Our question concerns NbWSi4 (I4_1/amd): what thickness of a film with (001) faces brings its work function to 4.336 eV, give or take 0.006 eV? To find out, we run PBEsol calculations in Quantum ESPRESSO. Only 4, 8, 12 and 16 Å are available as settings for the runs, and any answer must be chosen from among them.

We begin with a run at 16 Å, which gives 4.308 eV. Run one took an extreme setting and fell short. Settings on one side are all that is left. Trying 8 Å gives 4.340 eV. That is close enough to the target of 4.336 eV, and the search stops after two runs.